Which of 8 crystals that contain silver has a minimum direct gap of 2.09 eV, within 0.04 eV? The minimum direct gap is calculated with rVV10 in the unnamed code, one candidate at a time. The following table shows the mean nearest-neighbour distance of each candidate. These values come from earlier calculations.

| candidate | structure | mean nearest-neighbour distance (Å) |
|---|---|---|
| AgSbCl4 | C2/m | 2.708 |
| Ag2WSe4 | I-42m | 2.482 |
| AgC2N3 | Cmcm | 1.341 |
| AgNO2 | Imm2 | 1.520 |
| AgBP2S6 | C2 | 2.059 |
| Ag2TeO3 | Pma2 | 2.067 |
| AgCNO | Cmcm | 1.447 |
| Ag2C2SN2O | Pm | 1.485 |

Among crystals that contain silver, a larger mean nearest-neighbour distance usually goes with a smaller minimum direct gap. The search uses this as a guide.

Starting with AgC2N3, we get 2.97 eV.

The result is too high. The next pick is Ag2TeO3, with a larger mean nearest-neighbour distance of 2.067 Å. It returns 1.74 eV.

That is too low, so the next candidate should have a smaller mean nearest-neighbour distance. The choice is AgNO2, whose mean nearest-neighbour distance is 1.520 Å. It gives 1.61 eV.

The result for AgNO2 moved away from the target, against the rule of thumb. So the mean nearest-neighbour distance is not all that counts. The search goes on. Since the result was too low, we chose AgCNO, with a smaller mean nearest-neighbour distance of 1.447 Å. It gave 2.09 eV.

AgCNO meets the target with 2.09 eV. That took four runs.